Which of 8 films with (100) faces that contain chlorine has an ionisation energy of 7.5 eV, within 0.1 eV? To answer this, the ionisation energy is computed with PBEsol, using the unnamed code, for one candidate at a time.

From earlier calculations, the band gap is known for every candidate. The values are shown below.

```
candidate,crystal structure,film,band gap (eV)
SrCl2(100),Pnnm,9.9 Å,5.1
Cs3Rb3IBr2Cl3(100),Cmm2,8.7 Å,3.7
SrBiClO2(100),Cmcm,5.7 Å,2.3
Na3LiAgBr2Cl3(100),Imm2,7.9 Å,2.4
K2Na3Cl5(100),I4/mmm,8.4 Å,4.3
Si3SnCl(100),–,"13 Å, H-capped, Cl at the surface",0.7
Sr2FeClO3(100),P4/nmm,3.9 Å,0.6
PbClF(100),P4/nmm,4.1 Å,3.7
```

In earlier results for films with (100) faces that contain chlorine, those with a larger band gap mostly had a higher ionisation energy. The search relies on this trend when choosing candidates.

Starting with K2Na3Cl5(100), the search obtains an ionisation energy of 6.0 eV. The result lies below the target, so the search turns to SrCl2(100), whose band gap of 5.1 eV is larger. Its calculated value is 7.5 eV. This crystal meets the target of 7.5 eV within the tolerance, and the search ends after two runs.